For W3MoO12 (I4mm), the aim is to find the biaxial strain in the (100) plane at which the density comes to 6.352 g/cm³, within 0.020 g/cm³, using PBEsol calculations in VASP. Within this work, runs are possible at -1.5, -0.75, 0, +0.75 and +1.5 % and at no other settings.

At 0 %, the first run yields 6.252 g/cm³. It is known that stretching a crystal usually lowers its density. With the present value too low, the next run therefore uses -1.5 %, which yields 6.429 g/cm³. Linear estimation from the last two runs gives about -0.85 %. Of the available settings, -0.75 % lies nearest, and it yields 6.339 g/cm³. The tolerance is satisfied at this point, which concludes the search.